Screening of crystals of 5 elements by Debye temperature

Among 14 crystals of 5 elements, one with a Debye temperature of 409.87 K, within 10.00 K, was sought. Each candidate was calculated in turn with r2SCAN in GPAW.

The candidates, with their mean nearest-neighbour distance from earlier calculations, were as follows.

```
candidate	mean nearest-neighbour distance (Å)
Mg3ZnTeSe2S (Amm2)	2.530
ZnInCdCuS4 (I-4)	2.371
Na2HgSnSe3S (Cm)	2.608
ZnBeGeSnP4 (I-4)	2.287
Cd2GeSnAsP3 (P1)	2.433
Be2SiGeAs2P2 (P1)	2.228
ZnBeGaCuS4 (I-4)	2.196
Zn3Al3As2PS3 (Cm)	2.345
NaSrLiGeS4 (I-4)	2.429
Na2CdSnSe3S (Cm)	2.560
Al4Cu2AsPSe4 (C222)	2.401
GaAgHg2Se2S2 (Fmm2)	2.438
Al2GaCd3As3Se3 (Cm)	2.490
Ga2AgAsSeS (C222_1)	2.406
```

The candidates were ordered using earlier results for crystals of 5 elements: in those, a larger mean nearest-neighbour distance mostly meant a lower Debye temperature. The calculation for Na2HgSnSe3S, taken first, gave 129.45 K. The result was too low. Next came Zn3Al3As2PS3, with a smaller mean nearest-neighbour distance of 2.345 Å, which gave 405.45 K. Its result matched 409.87 K within the tolerance, which made it the crystal looked for.